This exercise finds the pressure giving ZrC (rock salt) a Debye temperature of 699 K, within 2 K. All runs are PET-OMAD-S calculations in UPET 0.3.1. The choice of settings is limited to 0, 4, 8, 12 and 16 GPa.

The first run, at 0 GPa, gives 648 K.

The first result, taken at an end of the range, was too low. This leaves only one direction open. Running with 8 GPa gives 668 K.

The linear estimate from the last two runs is about 20.4 GPa. We use the closest setting, 16 GPa, and get 698 K.

The value is close enough to the target, so the search ends after three runs.

The following table summarizes every run in the order in which it was performed.

| pressure (GPa) | elastic Debye temperature (K) |
|---|---|
| 0 | 648 |
| 8 | 668 |
| 16 | 698 |